The task is to find a crystal with a band gap of 5.6 eV among 9 crystals of three elements. A result within 0.1 eV counts. We run LAK in VASP 6.6.1, one candidate at a time. A note on structures. These were relaxed with PBEsol before the calculations here.

We already know the mean atomic mass for every candidate. Here it is:

\begin{tabular}{lrr}
\hline
candidate & structure & mean atomic mass (u) \\
\hline
ScAlO3 & R3c & 24.0 \\
CoCuMo2 & P4/mmm & 78.6 \\
Al3BAs4 & Amm2 & 48.9 \\
SrTiO3 & I4/mcm & 36.7 \\
GaIn3P4 & Amm2 & 67.3 \\
AuSbO2 & P3m1 & 87.7 \\
NaMo6Se8 & R-3 & 82.0 \\
Ca4As2S & P3m1 & 48.9 \\
Cd3SnSe4 & P4/mmm & 96.5 \\
\hline
\end{tabular}

We can use a trend seen in crystals of three elements. Those with a higher mean atomic mass mostly have a smaller band gap. Our first calculation is for Ca4As2S. It gives 0.0 eV. With the result below the target, the search moved to ScAlO3, whose mean atomic mass is lower at 24.0 u, and obtained 5.5 eV. So this is the crystal that matches the target of 5.6 eV. The search ends.